We ask what strain along [100] under uniaxial stress brings the volume per atom of Hf2Ti7 (Amm2) to 17.177 Å³, allowing a deviation of 0.010 Å³. The answer is sought through calculations with LDA in GPAW 26.7.0. The search is confined to the settings 0, +1, +2 and +3 %, since these are the only ones at which a run can be made.

At 0 %, the starting point, the result is 16.983 Å³. It is known that stretching a crystal usually gives it more volume. With the current value too low, this fixes the side on which the search must continue, and the run with +1 % returned 17.081 Å³.

A linear estimate from the last two results places the target at about +2.0 %, so the next run is made at +2 %, the closest setting available, and gives 17.178 Å³. This lies within the tolerance, and the search ends here.